It is to be determined at which biaxial strain in the (11-20) plane the density of AlGaAsP (R3m) is 3.758 g/cm³, with a tolerance of 0.005 g/cm³. GFN1-xTB calculations in tblite are used for this. Only the settings -1, -0.5, 0, +0.5 and +1 % are available for the runs.

A first run was made at 0 %, giving 3.780 g/cm³. Because stretching a crystal usually lowers its density, a value that is too high indicates on which side the next setting should lie. The run is therefore made with +1 %. It gives 3.729 g/cm³. A straight line through the last two runs reaches the target at about +0.43 %. The nearest available setting, +0.5 %, was run next and gave 3.755 g/cm³. The tolerance is met, so the search is ended here.